Calculations with MACE-MPA-0 (MACE 0.3.16) were used to establish which biaxial strain in the (001) plane brings the maximum zone-centre phonon frequency without LO shift of Al2NiCu (P4/mmm) to 320.65 cm⁻¹, with a tolerance of 1.00 cm⁻¹. Only the settings -2, -1, 0, +1 and +2 % were accessible in the calculations.

The search begins at 0 %, where the result is 327.54 cm⁻¹. One value that is too high does not indicate how the setting should change, so -2 % is tried next and gives 313.64 cm⁻¹. Next, -1 % is chosen as the available setting nearest to -1.0 %, where a straight line through the last two results meets the target. It gives 320.37 cm⁻¹. This lies within the tolerance, so the search ends here.

Below, the complete set of runs described in this section is given in the sequence in which they were made.

```
strain (%)  max. phonon at Γ, no LO shift (cm⁻¹)
0                                         327.54
-2                                        313.64
-1                                        320.37
```